## Searching crystals that contain oxygen for a given mean nearest-neighbour distance

This part of the data set asks which of 12 crystals that contain oxygen has a mean nearest-neighbour distance of 1.833 Å, within 0.030 Å. The mean nearest-neighbour distance is calculated for one candidate at a time with SevenNet-l3i5 in SevenNet.

Below, the candidates are listed with their mean atomic mass, which did not need to be calculated for the search.

| candidate | mean atomic mass (u) |
|---|---|
| LiNbO2 (P-3m1) | 33.0 |
| Si3GeO8 (C2/m) | 23.7 |
| SnTe2O6 (Pa-3) | 52.2 |
| Mg2Zn3CdO6 (Cm) | 37.8 |
| NaAlSiO4 (P6_3) | 20.3 |
| Ba3PbS2O10 (Cm) | 52.7 |
| Ba2NbInO6 (P4/mmm) | 57.8 |
| SiCO4 (C2) | 17.3 |
| ZrSiO4 (P2_12_12) | 30.6 |
| AlNO4 (I-4) | 17.5 |
| HfSi2PbO8 (Pmmm) | 47.5 |
| In4PClO4 (C2/m) | 59.0 |

Within crystals that contain oxygen, previous results show a link between the two properties: a higher mean atomic mass mostly means a larger mean nearest-neighbour distance. The next candidate is chosen with this in mind.

1. First, Mg2Zn3CdO6 is calculated. Its mean nearest-neighbour distance is 2.012 Å.
2. Too high, so the next choice is Si3GeO8, whose mean atomic mass is lower (23.7 u). The result is 1.785 Å.
3. Drawing a straight line through the last two points gives a mean atomic mass of roughly 26.7 u for the target, and the nearest remaining candidate, ZrSiO4 (30.6 u), yields 1.829 Å.

With 1.829 Å, ZrSiO4 reaches the target of 1.833 Å after three runs.